Here we search for one setting. What biaxial strain in the (110) plane brings the volume per atom of GaAs (zinc blende) to 22.309 Å³? We accept any result within 0.060 Å³. The runs use LAMMPS 22 Jul 2025 with Tersoff. The answer must come from the settings we can actually run. Those are -2, -1, 0, +1 and +2 %, and only those.

The first run is at +2 %. It gives 23.173 Å³. So far the value is too high. Since stretching a crystal usually gives it more volume, the search moves to +1 %. That run gives 22.867 Å³. A linear estimate gives about −0.8 %. We pick −1 %, the closest available setting. The run gives 22.309 Å³. This is close enough to the target of 22.309 Å³. We stop here.

Here is the full list of runs. The order is the order of calculation.

| strain (%) | volume per atom (Å³) |
|---|---|
| 2 | 23.173 |
| 1 | 22.867 |
| −1 | 22.309 |